Using MACE-MPA-0 in MACE, we calculate the volume per atom of 16 crystals that contain oxygen one by one until one reaches 13.637 Å³, within 0.300 Å³.

Each candidate's mean atomic mass is known from the start and appears in the following table.

| candidate | structure | mean atomic mass (u) |
|---|---|---|
| Lu2ScAlO6 | P-6m2 | 52 |
| In3BrO4 | P4/mmm | 61 |
| LiFeO2 | P6_3mc | 24 |
| LaNO4 | I4_1/amd | 36 |
| Li6BiSbO8 | P2 | 31 |
| Hf3Nb2O10 | I4/mmm | 59 |
| RuPbO3 | Imma | 71 |
| Al2CdSnO6 | P-6m2 | 38 |
| KTaO3 | cubic perovskite | 54 |
| Sr2ZrTiO6 | Fm-3m | 41 |
| LaYAl2O6 | Fm-3m | 38 |
| TiGeO3 | P4mm | 34 |
| Ba3Nb2O8 | R-3m | 56 |
| BaZrO2 | R3m | 65 |
| Al2CO | P-6m2 | 20 |
| Lu3YO6 | Cm | 71 |

To choose among the candidates, we use what earlier results for crystals that contain oxygen show: a higher mean atomic mass mostly comes with a larger volume per atom.

We begin with LiFeO2. Its volume per atom comes out as 9.861 Å³.

Since the result lies below the target, we turn to a crystal with a higher mean atomic mass. This is Sr2ZrTiO6, at 41 u, and it gives 13.462 Å³.

This is close enough to 13.637 Å³, so this crystal is the answer to the search.